The question is which of 12 crystals that contain scandium has a density of 5.287 g/cm³, within 0.070 g/cm³. The density is calculated one candidate at a time with LDA in CP2K 2026.2. For every candidate, the mean atomic mass is known in advance. It is listed below.

| candidate | structure | mean atomic mass (u) |
|---|---|---|
| Sc2Sb2Te3S3 | Cm | 81 |
| ScAlIn2N4 | P3m1 | 45 |
| ScBiTeSe2 | R3m | 108 |
| YScGa2N4 | P2/m | 41 |
| Sc2Al2InN5 | R-3m | 33 |
| ScAl2InO6 | P-3m1 | 31 |
| ScInN2 | I-42d | 47 |
| ScSb | rock salt | 83 |
| ScAsO4 | I4_1/amd | 31 |
| ScInTe3 | Cm | 109 |
| Sc2CuSeS3 | P-6m2 | 47 |
| Sc2SnPbO6 | R-3 | 51 |

Earlier results for crystals that contain scandium show that those with a higher mean atomic mass mostly have a higher density. This trend guides the choice of candidates. First, ScInTe3 is calculated. The result is 6.134 g/cm³. The target is lower than this result. A candidate with a lower mean atomic mass is therefore chosen. Sc2Sb2Te3S3, at 81 u, gives 5.242 g/cm³. This crystal meets the requirement. The search ends after two runs.